The aim here is to find the pressure at which the lattice parameter a of Cu2NF (P-4m2) equals 2.79 Å to within 0.01 Å. The calculations use PET-OMat-S as implemented in UPET. Calculations are available only at 0, 5, 10 and 15 GPa.

A first calculation at 5 GPa yields 2.85 Å. So far the value is too high. It is known that pressure usually shortens the lattice parameters. The next run accordingly used 10 GPa and obtained 2.79 Å. This lies within the tolerance, and the search ends after two runs.